Searching among crystals of four elements for a target minimum direct gap

Using r2SCAN in VASP, we calculate the minimum direct gap of 12 crystals of four elements one at a time until one comes to 0.715 eV, within 0.100 eV. Note for reference: the atomic positions and cells were relaxed with PBEsol before these calculations were run. The mean atomic mass is already known for every candidate and is listed below.

<table>
<tr><th>candidate</th><th>mean atomic mass (u)</th></tr>
<tr><td>Ba2SrTi3O9 (P4/mmm)</td><td>43</td></tr>
<tr><td>LiCr4AsO8 (I-4m2)</td><td>30</td></tr>
<tr><td>Ca2ZrTiO6 (I4/m)</td><td>32</td></tr>
<tr><td>K4CuAgP2 (C2/m)</td><td>49</td></tr>
<tr><td>K3Nb3B2O12 (P31m)</td><td>30</td></tr>
<tr><td>RbInH8N4 (P4/n)</td><td>19</td></tr>
<tr><td>AlGaIn4N6 (Cm)</td><td>53</td></tr>
<tr><td>Ba2TaSbO6 (R-3)</td><td>67</td></tr>
<tr><td>Cd4HgTe3Se2 (Imm2)</td><td>119</td></tr>
<tr><td>Zr2HfSnS8 (I-4)</td><td>61</td></tr>
<tr><td>ScGaCu2O4 (P-3m1)</td><td>38</td></tr>
<tr><td>Al4GaIn3O12 (R3)</td><td>36</td></tr>
</table>

The choice is guided by what earlier results show for crystals of four elements, namely that a higher mean atomic mass mostly comes with a smaller minimum direct gap.

1. Our first choice is Ca2ZrTiO6. Its minimum direct gap is 3.409 eV.
2. To bring the value down, we pick Cd4HgTe3Se2, whose mean atomic mass of 119 u is higher. This yields 0.617 eV.

That matches 0.715 eV within the tolerance, so this crystal is the one sought, found after two runs.